We seek the thickness of a film with (11-20) faces at which ZnSiN2 (R3m) has a surface energy of 1.28 J/m². A deviation of 0.02 J/m² is accepted. The surface energy is calculated with PBE, using Quantum ESPRESSO. The choice of setting is limited. A run can be made at 4.6, 6.2, 7.7 and 9.3 Å only.

The first run, at 6.2 Å, gives 1.01 J/m².

This is too low. One run does not show which way to go. A second run is therefore made at 4.6 Å. It gives 1.27 J/m².

This is within the tolerance. No further run is needed.